Which of 8 crystals of space group C2 that contain antimony has a band gap of 0.293 eV, within 0.010 eV? The band gap is calculated for one candidate at a time with r2SCAN in GPAW. For every candidate, the mean atomic mass is already known. It is listed in the table below.

```
candidate,mean atomic mass (u)
AlGaInSbAs2,80.5
AlGaIn2BSb5,94.6
Cd2Sn2BiSb3,129.6
Al2Ga3In4BSb10,97.5
Al2GaIn4B3Sb10,91.6
AlGa3In2Sb2As4,84.1
Al3GaIn2Sb2As4,77.0
AlIn3Sb2P2,84.6
```

Earlier results for crystals of space group C2 that contain antimony show that those with a higher mean atomic mass mostly have a smaller band gap. This rule guides the choice of the next candidate.

First, AlGa3In2Sb2As4 is calculated. The result is a band gap of 0.322 eV. This is too high, so the next candidate should have a higher mean atomic mass. We take AlIn3Sb2P2, whose mean atomic mass is 84.6 u. It gives 0.372 eV. The result for AlIn3Sb2P2 moved away from the target, against the rule of thumb. So the mean atomic mass does not decide everything. The search continues. To lower the result, we choose a higher mean atomic mass. The candidate Al2GaIn4B3Sb10 (91.6 u) gives 0.287 eV. The result lies within the tolerance around the target, which makes this crystal the answer to the search.